Here we search 12 crystals that contain sodium for a density of 1.075 g/cm³, allowing 0.200 g/cm³ either way. Every calculation is a PBEsol run in VASP, made for one candidate before moving on. We start from the following table, which gives the known mean atomic mass of each candidate.

| candidate | structure | mean atomic mass (u) |
|---|---|---|
| Na3Sb | Fm-3m | 47.7 |
| NaBiO2 | P4mm | 66.0 |
| NaGaSe2 | I-42d | 62.7 |
| Na2CuP | Cmcm | 35.1 |
| NaCdHBr2 | Pmmm | 59.2 |
| Na3AuO3 | P4_2/mnm | 44.8 |
| NaBH4 | F-43m | 6.3 |
| NaTaO3 | cubic perovskite | 50.4 |
| NaLiTe | Pnma | 52.5 |
| Na6AsPS8 | P-4 | 31.3 |
| NaGa2TlTe4 | I422 | 109.7 |
| Na3CaYS4 | P-43m | 36.2 |

Earlier results for crystals that contain sodium show that those with a higher mean atomic mass mostly have a higher density. We use this to guide the choice.

We begin with Na6AsPS8, and its density is found to be 2.457 g/cm³.

That is too high, so we turn to a crystal with a lower mean atomic mass: NaBH4, whose mean atomic mass is 6.3 u. It gives 1.164 g/cm³.

This is the crystal we were looking for, so the search ends here.